Search over 9 crystals that contain copper for a phonon-limited resistivity at 300 K of 16 μΩ cm, to within 1 μΩ cm. Calculations: PBEsol in the unnamed plane-wave code, one crystal at a time. From previous calculations, the Fermi velocity of each candidate is as follows.

| candidate | mean Fermi velocity (×10⁵ m/s) |
|---|---|
| CuPt3 (P-6m2) | 4.3 |
| CuAu3 (Cmmm) | 10.7 |
| AlCu3 (P-6m2) | 8.5 |
| Cu2RuMo (P4/mmm) | 3.5 |
| CuAgSn (half-Heusler) | 11.7 |
| CuRh (P-3m1) | 3.4 |
| TiAlCu (I4mm) | 3.0 |
| CoCu2Mo (P4mm) | 3.2 |
| CuRu3 (P4/mmm) | 4.0 |

Within crystals that contain copper, earlier results suggest that a higher Fermi velocity mostly means a lower phonon-limited resistivity at 300 K. Candidates picked with that in mind.

Started with CuAu3. Its phonon-limited resistivity at 300 K comes out at 3 μΩ cm.

Going to a lower Fermi velocity because the value is too low: CuPt3, Fermi velocity 4.3 ×10⁵ m/s, result 8 μΩ cm.

That is below the target. Moved to a lower Fermi velocity with TiAlCu, at 3.0 ×10⁵ m/s. Result: 23 μΩ cm.

Linear estimate from the last two results: target near a Fermi velocity of 3.6 ×10⁵ m/s. Closest remaining candidate is Cu2RuMo (3.5 ×10⁵ m/s). Result: 16 μΩ cm.

Match found: this is the crystal that was looked for. Search closed.